# Search over biaxial strain in the (001) plane for the volume per atom of Au4PbBi (F-43m)

Target: volume per atom of 22.581 Å³ for Au4PbBi (F-43m), within 0.010 Å³. Setting to vary: biaxial strain in the (001) plane. Calculations with MACE-MPA-0 in MACE 0.3.16. The available settings are -1.6, -0.8, 0, +0.8 and +1.6 %. Nothing in between can be run.

At -0.8 % the value is 22.373 Å³.

The result is too low. From physics, stretching a crystal usually gives it more volume. So the search goes to 0 %. It gives 22.447 Å³.

By a straight line through the last two points, the target lies at about +1.45 %. The run at +1.6 %, the closest setting available, gives 22.579 Å³.

This is within the tolerance of the target. The search ends.